Search over biaxial strain in the (0001) plane for a target minimum direct gap in Al3In2As2P3 (R3m)

Calculations with PBEsol in VASP were run to find the biaxial strain in the (0001) plane that brought the minimum direct gap of Al3In2As2P3 (R3m) to 1.329 eV within 0.010 eV. Only the settings 0, +0.8, +1.6 and +2.4 % were available for runs.

The first run, at +1.6 %, gave 1.303 eV. The first value was below the target. A probe at 0 % was made next and yielded 1.402 eV.

The runs at 0 % and +1.6 % fell on either side of the target. The intermediate setting +0.8 % gave 1.359 eV. Although 1.329 eV fell between the results for +0.8 % and +1.6 %, neither was within the tolerance, and these two settings were adjacent. The closest run was +1.6 %, which gave 1.303 eV. By linear interpolation, the target corresponded to about +1.23 %.